# Tuning the in-plane stress of BaO (rock salt) by biaxial strain in the (001) plane

The question here is the biaxial strain in the (001) plane at which the in-plane stress of BaO (rock salt) comes to 3.2 GPa, within 0.4 GPa. It is answered by calculations with rigid-ion Morse in LAMMPS. Calculations can be done at -2.4, -1.2, +1.2 and +2.4 % and at no other setting.

At +1.2 %, the first run gives 1.7 GPa. It is known that more stretching needs more tensile stress. With the current value too low, the search continues at +2.4 %, which yields 3.1 GPa. The result lies close enough to 3.2 GPa, so the search stops after two runs.